Among 13 films that contain sulfur, we want one whose electron affinity comes to 2.18 eV, within 0.06 eV. Calculations run one candidate at a time with PBEsol in Quantum ESPRESSO.

The table below lists the band gap for each candidate, taken from earlier calculations.

| candidate | crystal structure | film | band gap (eV) |
|---|---|---|---|
| BaHfS3(11-20) | P3m1 | 8.9 Å | 1.8 |
| Zn3Cd2Te2S3(11-20) | R3m | 6.1 Å | 1.9 |
| Cu2S(001) | P4_32_12 | 10.4 Å | 1.0 |
| Zn5TeSe3S(010) | Imm2 | 4.0 Å | 1.9 |
| Cd4Te2SeS(11-20) | R3m | 4.4 Å | 2.0 |
| BaCa2S3(11-20) | P-3m1 | 8.3 Å | 2.1 |
| Cd4As2S(11-20) | P3m1 | 11.1 Å | 0.5 |
| PbS(001) | rock salt | 8.9 Å | 0.9 |
| NaBiS2(100) | Fdd2 | 9.9 Å | 0.9 |
| GeSnSeS(110) | Pmc2_1 | 11.7 Å | 0.8 |
| Zn3Cd2SeS4(11-20) | R3m | 5.9 Å | 1.9 |
| CdPbS2(100) | Pmn2_1 | 7.7 Å | 1.6 |
| CdS(110) | zinc blende | 6.2 Å | 1.7 |

Earlier results for films that contain sulfur show that those with a larger band gap mostly have a smaller electron affinity, which helps choose where to look next.

We start with Zn3Cd2SeS4(11-20), which gives an electron affinity of 3.93 eV.

The value lies above the target, and BaCa2S3(11-20), whose band gap of 2.1 eV is larger, is tried next. The result is 2.16 eV.

This is the crystal we were looking for, so the search stops here.